The density of states near the Fermi level of crystals that contain scandium and the search for a target value

This section identifies which of 12 crystals that contain scandium has a density of states near the Fermi level of 0.24 states/eV per atom, within 0.06 states/eV per atom. We calculated candidates one by one with PBE in VASP.

Earlier calculations give the volume per atom of every candidate. These values are listed below.

| candidate | structure | volume per atom (Å³) |
|---|---|---|
| ScMn5Sn2C2 | I4/mmm | 14.0 |
| LiScNb2O6 | P4/mmm | 12.5 |
| Sc2ZnPt | Heusler | 18.3 |
| ScBe5 | P6/mmm | 10.4 |
| ScCuSi | P-62m | 15.7 |
| YScV2O6 | P-3m1 | 12.0 |
| Sc2GaPt | Heusler | 18.6 |
| YSc | R-3m | 28.3 |
| Li2ScTaSe4 | P2/m | 19.5 |
| ScPdC2 | P4/nmm | 12.2 |
| Sc2Pb | P6_3/mmc | 23.8 |
| Sc2AlGaAs4 | P4/mmm | 20.4 |

Among crystals that contain scandium, a larger volume per atom mostly goes with a higher density of states near the Fermi level, according to earlier results. This trend guided the search.

1. We began with ScMn5Sn2C2, which gives 0.97 states/eV per atom.
2. To lower the result, we chose ScBe5, whose volume per atom is smaller (10.4 Å³). This gives 0.26 states/eV per atom.

The result lies within the tolerance. This crystal is the one sought for a target of 0.24 states/eV per atom, found after two runs.